**Screening films with (110) faces that contain nickel for a given maximum atomic spin moment**

Question: which of 12 films with (110) faces that contain nickel reaches a maximum atomic spin moment of 0.754 μB, within 0.100 μB? I compute candidates one by one using PBEsol in SIESTA 5.4.2. I start from the densities of states near the Fermi level of the candidates, which earlier calculations provide:

```
candidate      crystal structure                    film  DOS within 0.2 eV of the Fermi level (states/eV per atom)
MnFeNi(110)                 I4mm                   5.2 Å                                                       1.10
MnFeNi2(110)                Pmmm                   4.0 Å                                                       0.95
FeNi5(110)                  Pmmm                   4.0 Å                                                       1.42
Ni(110)                      fcc                   4.9 Å                                                       2.10
Fe2Ni(110)                I4/mmm                   3.5 Å                                                       1.08
Ni2Cu(110)                     –  7 Å, Cu at the surface                                                       1.23
MnFe2Ni2(110)                  –  8 Å, Mn at the surface                                                       1.04
FeNiPt2(110)                Pmmm                   4.3 Å                                                       1.17
Fe2NiPt(110)                Pmmm                   8.5 Å                                                       0.86
MnAlNi2(110)             Heusler                   4.0 Å                                                       0.69
MnFe2Ni3(110)               Pmmm                   4.0 Å                                                       0.84
CoNiPt(110)                 I4mm                   9.3 Å                                                       1.26
```

Within films with (110) faces that contain nickel, earlier results link a higher density of states near the Fermi level to a smaller maximum atomic spin moment in most cases. I let this steer the search.

Starting with MnFeNi(110), I obtain 3.951 μB.

That is too high, so I turn to a crystal with a higher density of states near the Fermi level: Ni(110), at 2.10 states/eV per atom. It gives 0.742 μB.

This is the crystal I was looking for, so the search ends here.